### A survey of films that contain boron for a prescribed minimum direct gap

The aim here is to identify, among 12 films that contain boron, a crystal whose minimum direct gap equals 1.6 eV within 0.1 eV. Candidates are calculated one after another with PBE in the unnamed code. For each candidate, the mean nearest-neighbour distance has been determined in earlier calculations. These values are collected below.

| candidate | crystal structure | film | mean nearest-neighbour distance (Å) |
|---|---|---|---|
| BAs(110) | zinc blende | 8.5 Å | 2.04 |
| AlGaB2N4(010) | – | 10 Å, Ga at the surface | 1.66 |
| AlBPN(11-20) | P3m1 | 9.5 Å | 1.72 |
| ScAlB2N4(010) | – | 10 Å, Sc at the surface | 1.68 |
| InB3Sb2P2(11-20) | R3m | 7.4 Å | 2.12 |
| BN(11-20) | wurtzite | 10.2 Å | 1.52 |
| AlBSb2(11-20) | R3m | 4.0 Å | 2.32 |
| In2BSb2P(11-20) | P3m1 | 8.4 Å | 2.43 |
| BAsO4(100) | I-4 | 6.9 Å | 1.50 |
| YInB2N4(010) | Cm | 4.3 Å | 1.62 |
| GaInBAs3(11-20) | P3m1 | 5.9 Å | 2.30 |
| InBPN(11-20) | P3m1 | 10.1 Å | 1.78 |

The choice is guided by a trend in earlier results for films that contain boron: those with a larger mean nearest-neighbour distance mostly show a smaller minimum direct gap.

The search begins with AlBSb2(11-20), whose minimum direct gap is calculated to be 1.1 eV. Since the value falls short of the target, the next candidate should have a smaller mean nearest-neighbour distance. The choice falls on InB3Sb2P2(11-20) (2.12 Å), which gives 0.8 eV. Contrary to the rule of thumb, the calculation for InB3Sb2P2(11-20) moves the result away from the target, so factors other than the mean nearest-neighbour distance must play a part. The search continues. To raise the result, the search moves to a smaller mean nearest-neighbour distance, selecting InBPN(11-20) (1.78 Å). The value obtained is 0.3 eV. With InBPN(11-20), the result moves away from the target, in contrast to what the rule of thumb suggests. Since the mean nearest-neighbour distance is clearly not decisive by itself, the search is continued. Being too low, this value points to a crystal with a smaller mean nearest-neighbour distance. BN(11-20), with 1.52 Å, is calculated next and gives 4.3 eV. Since the value exceeds the target, the next candidate should have a larger mean nearest-neighbour distance. The choice falls on AlBPN(11-20) (1.72 Å), which gives 1.6 eV. This crystal thus satisfies the criterion, and the search ends here.